Here the aim is to find, among 11 crystals that contain scandium, one with an effective hole mass of 1.87 mₑ, within 0.09 mₑ. The calculations use PBEsol in SIESTA and cover one candidate at a time. The structures used here come from an earlier relaxation with LDA.

Below, the band gap of each candidate is given. All values stem from earlier calculations.

| candidate | band gap (eV) |
|---|---|
| LaY2ScSi4O14 (C2) | 4.688 |
| YScTa2O8 (P2) | 4.012 |
| Sc2GaInO6 (P-3m1) | 2.280 |
| Sc2GaPO7 (Cm) | 4.587 |
| Y2ScInN4 (R-3m) | 0.698 |
| ScTaSi2O8 (I-4m2) | 3.649 |
| Y6ScInN8 (C2/m) | 0.382 |
| LaYSc2O6 (Cm) | 3.178 |
| Sc3PO7 (R3m) | 4.710 |
| ScInN2 (P3m1) | 1.227 |
| Sc3AlInN5 (R3m) | 0.789 |

Earlier results for crystals that contain scandium show that those with a larger band gap mostly have a larger effective hole mass. This guides the choice.

The first candidate is Y6ScInN8. Its effective hole mass comes out as 0.49 mₑ.

This lies below the target. A crystal with a larger band gap is tried next: LaYSc2O6, at 3.178 eV. The result is 1.80 mₑ.

This is the crystal that was looked for. The search ends here.